We looked for the uniaxial strain along z at which the volume per atom of Nb (bcc) comes to 16.96 Å³, allowing a tolerance of 0.02 Å³. Each run used LDA in the unnamed plane-wave code. Calculations are available only at the following settings: -2.5, -2, -1 and 0 %.

Starting from -2.5 %, the first result is 16.71 Å³. The value so far is too low. Since stretching a crystal usually gives it more volume, the next setting to try is -2 %, which gives 16.80 Å³. A straight line through the last two runs reaches the target at about -1.11 %. The nearest available setting is -1 %, which gives 16.97 Å³. That is close enough to the target of 16.96 Å³, and the search ends.